This entry determines, by MACE-MPA-0 calculations in MACE, the biaxial strain in the (100) plane at which NiPdSiGe (Pm) attains a density of 7.59 g/cm³ within 0.02 g/cm³. For this question I am restricted to runs at -2, -1, 0, +1 and +2 %.

I start at −1 % and obtain 7.82 g/cm³. The value so far is too high. Since stretching a crystal usually lowers its density, I move to +1 %, which gives 7.66 g/cm³. A straight line through the last two runs reaches the target at about +1.9 %. The nearest setting available is +2 %, which gives 7.58 g/cm³. This is within the tolerance, so I stop here.